At which pressure does the density of ReB2 (P6_3/mmc) reach 12.96 g/cm³, within 0.03 g/cm³? I answer this question with calculations using r2SCAN in the unnamed plane-wave code. Calculations are available only at the following settings: 0, 4, 8, 12 and 16 GPa.

I started the search at 0 GPa, where the value comes out as 12.67 g/cm³.
The search has so far produced a value that is too low. As pressure raises the density, the setting to try next is 4 GPa. Its result is 12.82 g/cm³.
The straight line through the previous two results meets the target near 7.7 GPa. I chose 8 GPa as the closest setting and obtained 12.96 g/cm³.
This meets the target of 12.96 g/cm³ within the tolerance, which concludes the search.

The table below lists all the runs described above, in the order in which I made them.

```json
[
  {"pressure (GPa)": 0, "density (g/cm³)": 12.67},
  {"pressure (GPa)": 4, "density (g/cm³)": 12.82},
  {"pressure (GPa)": 8, "density (g/cm³)": 12.96}
]
```